### Finding a target formation energy among crystals of space group I-42m

Among 11 crystals of space group I-42m, which one has a formation energy of -2.167 eV/atom to within 0.100 eV/atom? We calculate the formation energy with PBEsol in GPAW 26.7.0, taking one candidate at a time.

The following table gives the volume per atom for each candidate. All values come from earlier calculations.

| candidate | volume per atom (Å³) |
|---|---|
| AlCd2AuTe4 | 31.58 |
| RbLaSn2O6 | 13.42 |
| Na2CdSiS4 | 23.89 |
| FeCu2GeS4 | 17.98 |
| In2Ag7Au5Sn2 | 18.07 |
| Zr2HfSiO8 | 10.55 |
| LaYAl2O6 | 10.48 |
| KYTi2O6 | 11.29 |
| AlCd2AgTe4 | 31.78 |
| In4As3P | 27.34 |
| CdCu2SiSe4 | 22.02 |

Earlier results for crystals of space group I-42m show that those with a larger volume per atom mostly have a higher formation energy. We use this to guide the choice among the candidates.

Starting with CdCu2SiSe4, we obtain a formation energy of -0.363 eV/atom.

The result lies above the target, and we therefore turn to a crystal with a smaller volume per atom: KYTi2O6, whose volume per atom is 11.29 Å³. It gives -3.059 eV/atom.

A linear estimate based on the last two points places the target at a volume per atom of roughly 14.84 Å³. We therefore calculate RbLaSn2O6, whose volume per atom of 13.42 Å³ is closest, and obtain -2.149 eV/atom.

Since the result falls within the tolerance, the search ends with this crystal.